The work function of GaAg2Sn (P-6m2) is to be brought to 4.257 eV, within 0.009 eV, by adjusting the thickness of a film with (11-20) faces. All runs use PBEsol in SIESTA 5.4.2. All calculations start from geometries previously relaxed with PBE. The admissible settings are limited to 4.8, 6.5, 8.1 and 9.7 Å.

The run at 8.1 Å returns 4.109 eV.
This is too low. As a single run does not show which direction to take, a second run is made at 4.8 Å. It gives 4.291 eV.
The target lies between the results at 4.8 Å and 8.1 Å, so 6.5 Å is tried next. It gives 4.256 eV.
The target is thereby reached within the tolerance, which ends the search after a total of three runs.

All runs are summarised in the following table in chronological order.

```
thickness (Å)  work function (eV)
8.1                         4.109
4.8                         4.291
6.5                         4.256
```